This page tracks a search for the strain along [010] under uniaxial stress that brings the volume per atom of AlCuSb4Te8 (C2/m) to 29.70 Å³ within 0.02 Å³, with each run done in VASP at the rev-vdW-DF2 level. Because runs can only be done at -2, -1, 0, +1 and +2 %, the question has to be settled at one of these settings.

A first run at 0 % comes out at 29.60 Å³. Our current value is too low. Physics points the way here: stretching a crystal usually gives it more volume. Following that, we moved to +2 % and obtained 29.78 Å³. A straight line through the last two runs reaches the target at about +1.1 %. The nearest available setting is +1 %, and it gives 29.70 Å³. This meets the tolerance, and the search is finished.